The share of Sn replaced by Si at which MgSnN2 (P3m1) has the wanted lattice parameter c

Which share of Sn replaced by Si puts the lattice parameter c of MgSnN2 (P3m1) at 5.537 Å, within 0.010 Å? Calculations with PET-OMat-S+D3(BJ) in UPET settle it. Runs are only available at 0, 33.3, 66.7 and 100 %.

At 33.3 % the result is 5.403 Å. That falls short, and the direction isn't clear from one run. At 100 % I get 5.256 Å. That made it worse, so the next run is at 0 % on the other side, giving 5.542 Å. That is close enough, so the search stops after three runs.